**Looking through crystals that contain iron for a set value of formation energy**

Aim: find among 10 crystals that contain iron one whose formation energy is -0.349 eV/atom, within 0.050 eV/atom. Candidates are run one by one with PBEsol in VASP.

From earlier work, the mean nearest-neighbour distance of each candidate is as follows.

| candidate | mean nearest-neighbour distance (Å) |
|---|---|
| FeCo3S8 (R-3) | 2.21 |
| Li2VFeS4 (C2/m) | 2.35 |
| CaMg9Fe2 (P6/mmm) | 2.82 |
| Fe6NiAg (P-6m2) | 2.43 |
| Al5Fe2Ni3 (C2/m) | 2.44 |
| NaLiFe2As2 (P4mm) | 2.48 |
| FePd (CsCl type) | 2.60 |
| ZrFe2 (cubic Laves) | 2.59 |
| Fe2CuPd (P3m1) | 2.56 |
| In2FeF4 (I4/mmm) | 2.24 |

The choice is steered by earlier results for crystals that contain iron, in which mean nearest-neighbour distance and formation energy mostly rise together, a larger mean nearest-neighbour distance going with a higher formation energy.

Starting with In2FeF4: -1.653 eV/atom. As the result is below the target, the next candidate should have a larger mean nearest-neighbour distance. FePd, at 2.60 Å, comes out at 0.110 eV/atom. A straight line through the last two results puts the target at a mean nearest-neighbour distance of about 2.51 Å. Of those left, NaLiFe2As2 (2.48 Å) is nearest, and it gives -0.376 eV/atom. That is the one. Three runs in all.